**Finding the biaxial strain in the (0001) plane at which Sc2AlInO6 (R3) reaches the wanted in-plane stress**

We look for the biaxial strain in the (0001) plane at which Sc2AlInO6 (R3) has an in-plane stress of -8.69 GPa, within 0.80 GPa. All runs use PBEsol in VASP 6.6.1. At present, runs can be done only at -2, -1, +1 and +2 %.

Starting at -1 % gives -4.10 GPa.

The value so far is too high. Since more stretching needs more tensile stress, the next run used -2 %, which gave -8.38 GPa.

This is close enough to the target, and the search ends after two runs.